Calculations with rVV10, performed in the unnamed plane-wave code for one candidate at a time, are used to find which of 9 crystals that contain zirconium has a maximum zone-centre phonon frequency without LO shift of 305 cm⁻¹ to within 5 cm⁻¹. For each candidate, the volume per atom is available from earlier calculations. The values are as follows.

| candidate | structure | volume per atom (Å³) |
|---|---|---|
| Zr2Te3Se | P3m1 | 30.3 |
| ZrSe2 | R3m | 25.9 |
| ZrTe2 | R-3m | 31.8 |
| Zr3WTe8 | P-6m2 | 30.4 |
| ZrSn3Te8 | P-3m1 | 32.8 |
| ZrHfSe2S2 | P3m1 | 24.4 |
| Zr3SeS5 | R3 | 23.6 |
| ZrO2 | R-3m | 13.8 |
| ZrPtS4 | C2/m | 21.4 |

Earlier results for crystals that contain zirconium show that those with a larger volume per atom mostly have a lower maximum zone-centre phonon frequency without LO shift. This guides the choice of candidates. The first candidate is ZrO2, with a calculated maximum zone-centre phonon frequency without LO shift of 543 cm⁻¹. This is too high, so a crystal with a larger volume per atom is taken next. The choice is ZrSe2, with a volume per atom of 25.9 Å³, and it gives 233 cm⁻¹. A straight line through the last two results puts the target at a volume per atom of about 23.1 Å³. Of the remaining candidates, Zr3SeS5 comes closest, at 23.6 Å³, and gives 305 cm⁻¹. Accordingly, this is the crystal sought, and the search is concluded.